**Which of the crystals of space group C2/m that contain selenium has the mean nearest-neighbour distance we want?**

Which of these 17 crystals of space group C2/m that contain selenium has a mean nearest-neighbour distance of 2.6416 Å, within 0.0200 Å? We calculate the mean nearest-neighbour distance for one candidate at a time, using PET-OMAD-S in UPET.

We already have the mean atomic mass for all candidates, as listed here:

| candidate | mean atomic mass (u) |
|---|---|
| Na2CdSnSe4 | 74.12 |
| Na2MgSnSe4 | 63.11 |
| Tl2PbSe3 | 142.15 |
| Ni3Se4 | 70.28 |
| TiSn3Te2Se2S4 | 78.78 |
| Zn5Te3Se2 | 86.76 |
| Cu3BiSe4 | 89.44 |
| Sb4Te5Se | 120.40 |
| Pb5Te2Se3 | 152.81 |
| Pb4TeSe3 | 149.16 |
| Cd4Te3Se | 113.93 |
| Pb2SeS | 131.36 |
| LiAg3Se2 | 81.42 |
| Ge3SnTe2Se2 | 93.72 |
| Ge4Te2SeS | 82.09 |
| GeSn4PbSe6 | 102.37 |
| Ge5Sn2Se7 | 82.38 |

For crystals of space group C2/m that contain selenium, a higher mean atomic mass mostly goes with a larger mean nearest-neighbour distance, as earlier results show. That helps us decide which candidate to try.

Our first candidate, LiAg3Se2, gives 2.6158 Å. The value is below the target. We move to a higher mean atomic mass and pick Zn5Te3Se2, with 86.76 u, which gives 2.6509 Å. This crystal meets the target of 2.6416 Å, so no more candidates need to be checked. In total the search took two runs.